Among 14 crystals of space group R-3, a crystal with a band gap of 3.974 eV, within 0.200 eV, was sought. Candidates were calculated one after another with r2SCAN in Quantum ESPRESSO 7.5. Before these calculations, all structures had been relaxed using PBEsol. The mean atomic mass was already known for every candidate, as listed below.

```
candidate,mean atomic mass (u)
Ba2LaRuO6,61.1
MgSiO3,20.1
LiNbCl6,39.1
Sc2O3,27.6
Sr2LaRuO6,51.1
Cu2IrReN6,59.0
MgTiO3,24.0
YAlO3,32.8
LiNbO3,29.6
Ti2AlFeO6,27.5
ZnMoO3,41.9
TiZnO3,32.2
CaCdC2O6,27.3
CdPtH6,39.2
```

Since earlier results for crystals of space group R-3 had mostly paired a higher mean atomic mass with a smaller band gap, this relation was used to pick the next candidate.

1. The first candidate was CdPtH6, with a band gap of 1.293 eV.
2. The value lay below the target. MgTiO3, with a lower mean atomic mass of 24.0 u, was calculated next and gave 4.204 eV.
3. A linear estimate through the last two results suggested a mean atomic mass near 25.2 u. The nearest remaining candidate, CaCdC2O6 at 27.3 u, yielded 4.109 eV.

With this result, the crystal that had been sought was found after three runs.